# Searching crystals that contain magnesium for a wanted band gap

Using PW91 in FLEUR MaX-R8.1, we calculate the band gap of 10 crystals that contain magnesium, one at a time, until we find one at 0.437 eV within 0.090 eV. The atomic positions and cell shapes were relaxed in advance, using PBE.

For every candidate, the mean atomic mass is known in advance and listed below.

```
candidate           mean atomic mass (u)
Mg3ZnSe4 (P-43m)                      57
LuMg3 (Cu3Au type)                    62
Ca2Mg4Bi3As (Cm)                      88
Mg4PCl5 (P-62m)                       31
Mg3Hg (P6_3/mmc)                      68
MgZr4GeC2 (P-6m2)                     61
MgTiO3 (I4/mcm)                       24
YbMg2Bi2 (P-3m1)                     128
MgSb2O6 (P4_2/mnm)                    40
EuMg (CsCl type)                      88
```

Earlier results show that, for crystals that contain magnesium, the band gap is mostly smaller where the mean atomic mass is higher. This is the rule we use to pick candidates. The first candidate is MgSb2O6, and its band gap comes out at 1.071 eV. Too high. The next candidate should have a higher mean atomic mass, so we pick Mg3ZnSe4, with 57 u, and get 2.059 eV. The result for Mg3ZnSe4 moved away from the target, against the rule of thumb, so mean atomic mass is not all that matters. The search goes on. We are too high, which points to a crystal with a higher mean atomic mass. With 88 u, Ca2Mg4Bi3As fits, and it gives 0.471 eV. So this crystal is the one we were searching for, and we can stop here.